Calculations with PET-OMat-S+D3(BJ), run in UPET, are used here to find the share of Sb replaced by As that brings the density of AlSb (zinc blende) to 4.25 g/cm³ within 0.03 g/cm³. The calculations can only be run at a fixed set of settings: 0, 25, 50, 75 and 100 %.

A first calculation is made at 25 %. It returns 4.14 g/cm³. The value is below the target. With a single point the direction is unclear, so the next run is at 50 %, giving 4.03 g/cm³. Wrong direction, then. Trying 0 %, on the other side, gives 4.24 g/cm³. With that, the target of 4.25 g/cm³ is met within the tolerance after three runs.